The search looked for a density of 7.32 g/cm³, within 0.20 g/cm³, among 13 crystals that contain sulfur. Each candidate was calculated in turn in UPET 0.3.1 at the PET-OMAD-S+D3(BJ) level. Below, the already known mean atomic mass is listed for every candidate.

```
candidate       structure  mean atomic mass (u)
BiPS4                 I-4                  61.4
W2MoS6                 Cm                  72.9
Sb2S3                R-3m                  67.9
Ga2Cu2SeS3             C2                  55.2
Zn2In2S5           P6_3mc                  57.9
BeS             NiAs type                  20.5
Hg6Te3SeS2           P31m                 144.1
KY2CuS4              Cmcm                  51.1
W2Se3S              P-3m1                 106.1
Bi4Sb4Te6Se3S3         Pm                 121.1
Ag2SO4               Fddd                  44.5
WMoTe2S2            P-6m2                  99.9
Sr2MgB2S6            C2/m                  37.6
```

The choice of candidates followed earlier results for crystals that contain sulfur, in which a higher mean atomic mass mostly came with a higher density.

The first candidate was Zn2In2S5, whose density came out as 4.59 g/cm³. Since the value fell short of the target, the next candidate was WMoTe2S2, with a higher mean atomic mass of 99.9 u. Its result was 8.58 g/cm³. From the last two results, a straight line gave a mean atomic mass of about 86.6 u for the target. W2MoS6, at 72.9 u, was the nearest remaining crystal and gave 7.40 g/cm³. The search ended here, since this was the crystal that had been sought.